Problem: which of 11 crystals that contain zirconium has a formation energy of −2.59 eV/atom, within 0.10 eV/atom? The formation energy is calculated with PBEsol in VASP, one candidate at a time. Each candidate's mean atomic mass is listed here:

| candidate | structure | mean atomic mass (u) |
|---|---|---|
| Zr2SiPbO8 | I-4m2 | 45.5 |
| ZrZn3 | I4/mmm | 71.8 |
| ZrPdPb2 | P4/nmm | 153.0 |
| ZrTa4W3C8 | R3m | 91.4 |
| ZrTe2 | CdI2 type | 115.5 |
| ZrSi2GeO8 | Cmm2 | 29.0 |
| Zr2HfNbS8 | C222 | 59.2 |
| Zr3N | P6_322 | 71.9 |
| BaSrZrO4 | Cmcm | 54.3 |
| Ba2SrZr2Nb2O12 | R-3m | 48.6 |
| ZrV4N5 | R-3m | 36.5 |

Earlier results for crystals that contain zirconium show that those with a higher mean atomic mass mostly have a higher formation energy. This guides the choice of the next candidate. For ZrTa4W3C8, the first candidate, the calculation gives −0.38 eV/atom. The result lies above the target, so ZrV4N5, whose mean atomic mass is lower at 36.5 u, is tried. It gives −1.29 eV/atom. To bring the value down, ZrSi2GeO8 is taken next, since its mean atomic mass is lower (29.0 u). The result is −2.60 eV/atom. After three runs, ZrSi2GeO8 gives −2.60 eV/atom and so meets the target of −2.59 eV/atom.